**Finding the strain along [100] under uniaxial stress that gives SiO2 (C2) the wanted minimum direct gap**

Using revPBE+D3(BJ) in CP2K 2026.2, we look for the strain along [100] under uniaxial stress at which the minimum direct gap of SiO2 (C2) equals 6.846 eV to within 0.007 eV. Keep in mind that the geometries come from a PBE relaxation carried out beforehand. Keep in mind that calculations are available only at -2, -1, 0, +1 and +2 %, so the answer has to be one of these settings.

We start at 0 % and obtain 6.892 eV. The value is above the target. With only one point we cannot yet tell the direction, so we try +2 %, which gives 6.794 eV. From the last two runs, a linear estimate gives roughly +0.9 %. The closest available choice is +1 %, where we find 6.849 eV. The result lies within the tolerance, and we are done.

For reference, here are all the runs in the order they were carried out.

```
strain (%)  minimum direct gap (eV)
0                             6.892
2                             6.794
1                             6.849
```